Finding the pressure at which ZrTi9Ge6 (Amm2) reaches a target lattice parameter b

At which pressure does the lattice parameter b of ZrTi9Ge6 (Amm2) reach 13.285 Å, within 0.010 Å? Calculations with MACE-MPA-0 in MACE 0.3.16 should answer this. The available settings are 0, 3, 6 and 9 GPa, and no others.

The search begins at 0 GPa, with a result of 13.424 Å. We are too high at the moment. Since pressure usually shortens the lattice parameters, 3 GPa is the sensible next step. It comes out at 13.352 Å. A linear estimate from the last two points puts the target near 5.8 GPa. We run the closest available setting, 6 GPa, and get 13.283 Å. That meets the target. At 6 GPa, the value is 13.283 Å, and the search took three runs.